The aim of this search is to find which of 14 crystals of space group Cmc2_1 has an effective hole mass of 0.36 mₑ, within 0.03 mₑ. The effective hole mass is calculated for one candidate at a time with PBEsol in VASP.

The table below records the band gap of the candidates, taken from earlier calculations.

| candidate | band gap (eV) |
|---|---|
| Sr2ZnAsP | 0.527 |
| BaSrSi2N4 | 2.763 |
| Ba2InSbS5 | 1.067 |
| In2BN3 | 0.956 |
| KYCdAs2 | 0.657 |
| Ag5PS4 | 0.735 |
| Li2SiO3 | 5.154 |
| MgCd2Se2S | 1.372 |
| BaCa2P2 | 0.713 |
| Li2S3 | 1.410 |
| MgZnCdTeSe2 | 1.068 |
| In4CO4 | 1.101 |
| Si2SnC3 | 2.380 |
| Al3As2N | 1.454 |

Among crystals of space group Cmc2_1, earlier results indicate that a larger band gap mostly goes with a larger effective hole mass. The selection of candidates is guided accordingly.

The search started from BaCa2P2, for which the calculated effective hole mass is 0.52 mₑ.

As the value is too high, the search moved to a smaller band gap, taking Sr2ZnAsP (0.527 eV). The outcome was 0.28 mₑ.

The result lies below the target. Accordingly, KYCdAs2 was selected, whose band gap of 0.657 eV is larger. Its calculation yielded 0.36 mₑ.

As this agrees with the target of 0.36 mₑ, the crystal in question is the one sought, found after three runs.